Goal: find the pressure at which the density of WSnO5 (I4mm) reaches 5.00 g/cm³, within 0.04 g/cm³. Calculations with r2SCAN in the unnamed code are used to answer this. Runs can be done at 0, 5, 10, 15 and 20 GPa only.

At 0 GPa, the first calculation returns 4.91 g/cm³. Because pressure raises the density, a value that is too low means stepping toward 5 GPa. Result: 5.12 g/cm³. Outcome: nothing within tolerance. Results for the neighbouring settings 0 GPa and 5 GPa lie on either side of 5.00 g/cm³. 0 GPa comes closest with 4.91 g/cm³, and a straight line between the two reaches the target at about 2.1 GPa.